**A target density among crystals of space group I-4m2 that contain phosphorus**

Among 15 crystals of space group I-4m2 that contain phosphorus, one with a density of 4.588 g/cm³, within 0.070 g/cm³, is wanted. Calculations with PBEsol in ABINIT treat one candidate at a time. We know the mean atomic mass of all candidates beforehand. It is given in the table.

```
candidate  mean atomic mass (u)
AlGa2SbP2                    58
Al2GaAsP2                    43
AlIn2Sb2P                    89
AlSb2P3                      61
B3PN2                        15
CaGaCuP2                     47
GaIn2P3                      65
Al2GaP3                      36
Y2VPO8                       32
Al2InP3                      44
AlGa2Sb2P                    73
In3As2P                      88
AlIn2As2P                    73
GaSb2AsP2                    75
YScP2O8                      27
```

For crystals of space group I-4m2 that contain phosphorus, previous results link the two properties. A higher mean atomic mass usually comes with a higher density. This guides the choice. We begin with YScP2O8, which gives 4.019 g/cm³. The value lies below the target. A higher mean atomic mass is called for, and Al2InP3, at 44 u, gives 3.297 g/cm³. Against the rule of thumb, Al2InP3 lies further from the target than before. The mean atomic mass is therefore not the only influence. The search goes on. Since the value is too low, the next candidate should have a higher mean atomic mass. For In3As2P (88 u), the result is 5.328 g/cm³. Since the value is too high, the next candidate should have a lower mean atomic mass. For AlSb2P3 (61 u), the result is 4.054 g/cm³. The result falls short of the target. We therefore turn to GaSb2AsP2, whose mean atomic mass of 75 u is higher. Its value is 4.879 g/cm³. The value lies above the target. A lower mean atomic mass is called for, and GaIn2P3, at 65 u, gives 4.605 g/cm³. This meets the target of 4.588 g/cm³ within the tolerance. The crystal sought has been found after six runs.